The aim is to find the strain along [11-20] under uniaxial stress at which the transverse strain of TaAl10W (P312) comes to −0.48 %, within 0.05 %. Calculations with PBE in VASP 6.6.1 are used for this. Only the settings -2.4, -1.2, +1.2 and +2.4 % are available for runs.

A first run is made at +1.2 %. It gives −0.25 %.

It is known that a crystal that is stretched in one direction usually shrinks across it. With the current value too high, this points to +2.4 % as the next setting, which gives −0.47 %. This agrees with the target of −0.48 % within the tolerance. The search stops.